This section describes a search over 12 crystals that contain aluminium. The target is a formation energy of -1.6750 eV/atom, with a tolerance of 0.0400 eV/atom, and each formation energy is computed with PET-OMat-S+D3(BJ) in UPET, one candidate at a time.

For every candidate we already know the mean atomic mass, as listed below.

<table>
<tr><th>candidate</th><th>structure</th><th>mean atomic mass (u)</th></tr>
<tr><td>Al4SbAs2P</td><td>P-42m</td><td>51</td></tr>
<tr><td>AlB3As4</td><td>P-6m2</td><td>45</td></tr>
<tr><td>Al3InP4</td><td>I-42m</td><td>40</td></tr>
<tr><td>Al2GaSb2As</td><td>P3m1</td><td>74</td></tr>
<tr><td>ScAlGaN3</td><td>P3m1</td><td>31</td></tr>
<tr><td>Y2AlGaN4</td><td>R3m</td><td>41</td></tr>
<tr><td>Al5Ga3Sb7As</td><td>P1</td><td>79</td></tr>
<tr><td>ScAlN2</td><td>C2/m</td><td>25</td></tr>
<tr><td>Al3In2SbAs4</td><td>R3m</td><td>73</td></tr>
<tr><td>Al3BAs4</td><td>Amm2</td><td>49</td></tr>
<tr><td>AlB2N3</td><td>R3</td><td>15</td></tr>
<tr><td>YAlSe3</td><td>R-3c</td><td>71</td></tr>
</table>

In crystals that contain aluminium, as earlier results show, the formation energy is mostly higher when the mean atomic mass is higher. This served as our guide in the search. First we calculate Y2AlGaN4 and obtain -1.1813 eV/atom. Too high, so we move to a lower mean atomic mass. The candidate ScAlN2 has 25 u and gives -1.6923 eV/atom. That matches the target of -1.6750 eV/atom, and the search stops after two runs.